Calculations with PBEsol in the unnamed code are made one candidate at a time, to find which of 12 crystals of three elements has a formation energy of −0.815 eV/atom, within 0.100 eV/atom.

Previous calculations supply the mean nearest-neighbour distance for all of the candidates, collected here.

```
candidate         mean nearest-neighbour distance (Å)
ScNbO4 (P2_1)                                  1.9995
NiIrGe (P4/nmm)                                2.3886
TaAlO4 (Cmc2_1)                                1.8378
Ti2N2O (Cmc2_1)                                1.8412
Ga5SbAs4 (Imm2)                                2.4664
Hg6SeS5 (P3m1)                                 2.5529
Sc3In2N5 (Immm)                                2.2427
Si6GePb3 (R3m)                                 2.4688
GaInAs2 (Pmc2_1)                               2.4956
Na6CdCl8 (Fm-3m)                               2.7200
Cd3Se2S (C2/m)                                 2.6834
GaNi4Ge3 (Im-3m)                               2.5215
```

Previous results offer a hint for crystals of three elements: where the mean nearest-neighbour distance is larger, the formation energy is mostly higher too.

1. A calculation for Si6GePb3 opens the search and yields 0.351 eV/atom.
2. Too high, then. Next is Sc3In2N5, whose mean nearest-neighbour distance of 2.2427 Å is smaller, and it yields −1.137 eV/atom.
3. Joining the last two results with a straight line points to a mean nearest-neighbour distance of roughly 2.2916 Å. That makes NiIrGe, with 2.3886 Å, the next choice. It returns −0.178 eV/atom.

After three runs, the search ends without a match. Judging by the results so far and the rule that steered the search, the crystal being sought should have a mean nearest-neighbour distance between 2.2427 Å and 2.3886 Å, yet none of the untried candidates falls in that range. The nearest result came from Sc3In2N5, at −1.137 eV/atom.